Search over pressure for a prescribed mean nearest-neighbour distance in Si3N4 (I-43d)

Calculations with PBEsol in Quantum ESPRESSO were used to find the pressure that brings the mean nearest-neighbour distance of Si3N4 (I-43d) to 1.7414 Å within 0.0010 Å. Calculations are available only at 0, 3, 6 and 12 GPa.

At 12 GPa, the first calculation yields 1.7250 Å. Because pressure usually brings the atoms closer together and the present value is too low, setting 3 GPa was taken next. It gave 1.7418 Å. The result agrees with the target of 1.7414 Å within the tolerance, so no further runs were made. Exactly 1.7414 Å is expected at about 3.21 GPa, as interpolated between the runs.